Finding the strain along [010] under uniaxial stress that gives Li5PS4Cl2 (Amm2) a chosen transverse strain

We want to find the strain along [010] under uniaxial stress at which Li5PS4Cl2 (Amm2) has a transverse strain of 0.455 %, give or take 0.040 %. To get there we run rev-vdW-DF2 calculations in CP2K 2026.2. Keep in mind that runs are possible only at -1.5, -0.75, +0.75 and +1.5 %, and at no other setting.

First we try +0.75 %. The result is -0.214 %. The value so far is too low. We know that a crystal that is stretched in one direction usually shrinks across it, so the next setting should be on the side this points to. That is -0.75 %, and it gives 0.215 %. If we draw a straight line through the last two points, it hits the target near -1.59 %. So we run at -1.5 %, the closest available setting, and get 0.428 %. This is close enough to 0.455 %, and we can stop after three runs.